## Finding the pressure that gives Ba3ZnP2S (P4/mmm) the wanted lattice parameter c

This search concerns Ba3ZnP2S (P4/mmm). We want the pressure at which its lattice parameter c is 10.93 Å, within 0.01 Å. All runs use PBE in GPAW 26.7.0. The available settings are 0, 0.5, 1 and 1.5 GPa. No other values can be used.

First we calculate at 1.5 GPa. This gives 10.79 Å. So far the result is too low. We use a known fact here: pressure usually shortens the lattice parameters. This points to 1 GPa, which gives 10.83 Å. A straight line through the last two points crosses the target near -0.25 GPa. The closest setting we can run is 0 GPa. It gives 10.93 Å. The run at 0 GPa gives 10.93 Å. This is within the tolerance, so the search ends after three runs.